This search looks for the share of Ti replaced by Ta that brings the formation energy of Ti3NbO8 (C2/m) to −3.0243 eV/atom, to within 0.0200 eV/atom, using MACE-MPA-0 calculations in MACE. Calculations can be performed at 0, 33.3, 66.7 and 100 % only.

At 33.3 %, the first run yields −2.9575 eV/atom.

This is too high, and one run does not show which way to go. A second run at 66.7 % gives −2.8530 eV/atom.

The linear estimate from the last two runs is about 12 %. The run at 0 %, the closest available setting, gives −3.0383 eV/atom.

The result matches the target −3.0243 eV/atom within the tolerance, so no further runs are needed.